# Finding the biaxial strain in the (001) plane that gives Ga5InP6 (Cm) a chosen minimum direct gap

The aim is to find the biaxial strain in the (001) plane at which Ga5InP6 (Cm) has a minimum direct gap of 1.16 eV, within 0.02 eV. Method: PBE in VASP 6.6.1. The available settings are -1.5, 0, +1.5 and +3 %, and no others can be run.

The first run, at 0 %, gives 1.11 eV. The result is too low, and a single run cannot tell which way to move. At +1.5 % it is 0.96 eV.

That step made things worse. At −1.5 %, on the opposite side, the result is 1.17 eV. The result lies within the tolerance, so no further run is needed. An interpolation between the runs gives about −1.25 % for exactly 1.16 eV.